## Screening crystals that contain oxygen for a chosen effective electron mass

Runs with PBE in VASP are used to find a crystal with an effective electron mass of 0.29 mₑ, within 0.02 mₑ. There are 14 crystals that contain oxygen to choose from, and they are calculated one at a time. The table shows the minimum direct gap for each candidate. These values were obtained in earlier calculations.

```
candidate           minimum direct gap (eV)
Na2MgSi2O6 (R-3)                       3.63
LaAl2BiO6 (P4/mmm)                     3.13
Ba3HfTi2O9 (Pmm2)                      2.55
PbSbPO6 (P312)                         2.79
Mg5Cd2O7 (I4/mmm)                      2.35
Zr3HfO8 (C222)                         4.02
Y2O3 (R-3c)                            4.61
KLaSn2O6 (P4/mmm)                      1.67
LiTi2AlO6 (P4/mmm)                     0.94
Sr2I2O (Ibam)                          3.30
BaSrSnPbO6 (I-4)                       0.50
HfSnPb2O6 (I4/m)                       2.48
BaSrHf2O6 (Fm-3m)                      3.64
TiC2O6 (C222)                          2.77
```

For crystals that contain oxygen, earlier results link minimum direct gap and effective electron mass. A higher value of one mostly comes with a higher value of the other. The choice of candidates follows this. The search starts with TiC2O6. The result is 1.95 mₑ. This result is too high. A crystal with a smaller minimum direct gap is therefore next. This is LiTi2AlO6, with a minimum direct gap of 0.94 eV. It gives 0.38 mₑ. By a straight line through the last two points, the target lies near a minimum direct gap of 0.84 eV. Of the candidates left, BaSrSnPbO6 is closest, with 0.50 eV. It yields 0.29 mₑ. This is within the tolerance. This crystal is the one sought.